**Searching among magnesium vacancies for a prescribed defect formation energy**

The question is which of 13 magnesium vacancies has a defect formation energy of 5.7 eV, to within 0.3 eV. The defect formation energy is calculated for one candidate at a time with UPET 0.3.1 at the PET-OMat-S level. The table below lists the outward shift of the neighbours of each candidate, taken from calculations carried out previously.

| candidate | crystal structure | defect | mean outward shift of neighbours (Å) |
|---|---|---|---|
| Mg2AsI | P3m1 | Mg vacancy (4-fold site), −0.75% biaxial strain in the (0001) plane, cell of 35 atoms | 0.508 |
| Mg2SiGeN4 | P2_1 | Mg vacancy (site 1 of 2), cell of 31 atoms | 0.180 |
| LiMgH3 | R3c | Mg vacancy, cell of 69 atoms | 0.143 |
| Mg2Zn3Te4Se | R3m | Mg vacancy (next to 4 Te), cell of 29 atoms | −0.261 |
| MgO | P6_3/mmc | Mg vacancy, cell of 31 atoms | 0.113 |
| MgZnO2 | P3m1 | Mg vacancy (site 1 of 3), cell of 35 atoms | 0.305 |
| MgZn3O4 | P-43m | Mg vacancy, cell of 31 atoms | 0.211 |
| Mg17Al6Tl6 | C2 | Mg vacancy (site 2 of 9), cell of 28 atoms | −0.019 |
| Mg8SeS7 | P3m1 | Mg vacancy (site 4 of 8), cell of 47 atoms | 0.064 |
| Mg2ZnCdO4 | P3m1 | Mg vacancy (site 2 of 2), cell of 31 atoms | 0.183 |
| KNaMg2As2 | P4mm | Mg vacancy, cell of 23 atoms | 0.063 |
| MgCu4Sn | F-43m | Mg vacancy, cell of 23 atoms | −0.024 |
| La4Mg3Zn | Im-3m | Mg vacancy, cell of 31 atoms | −0.078 |

The choice is guided by earlier results for magnesium vacancies, in which the defect formation energy is mostly higher where the outward shift of the neighbours is larger.

The calculation for the Mg vacancy in Mg2ZnCdO4, the first candidate, yields 8.1 eV.

As the result exceeds the target, the next candidate should have a smaller outward shift of the neighbours. The Mg vacancy in KNaMg2As2, with 0.063 Å, yields 2.8 eV.

A straight line through the last two results puts the target at an outward shift of the neighbours of about 0.129 Å. Of the remaining candidates, the Mg vacancy in LiMgH3 comes nearest (0.143 Å), and it gives 4.1 eV.

As the result falls short of the target, the next candidate should have a larger outward shift of the neighbours. The Mg vacancy in Mg2SiGeN4, with 0.180 Å, yields 6.0 eV.

This is the crystal that was looked for, and no further candidates need be examined.